## Control of melting point in ZrRu (CsCl type) by pressure

We determine, with PBEsol calculations in VASP 6.6.1, the pressure that brings the melting point of ZrRu (CsCl type) to 2594 K within 30 K. Melting was simulated with a machine-learned potential, and the result corrected to PBEsol. The available settings are limited to 0, 5, 10 and 20 GPa.

The search begins at 5 GPa, with a result of 2540 K. The result is too low. With only one point the direction is unknown, so the next run is at 0 GPa, giving 2337 K. The change took the value away from the target, so 20 GPa is tried next, with 2888 K. A straight line through the two latest runs meets the target at roughly 9.3 GPa. The next run is therefore at 10 GPa, the nearest available setting, giving 2666 K. No setting meets the target. The target lies between the results for the neighbouring settings 5 GPa and 10 GPa, but neither is within the tolerance. The closest is 5 GPa, with 2540 K. Linear interpolation between the two results reaches 2594 K at about 7.1 GPa.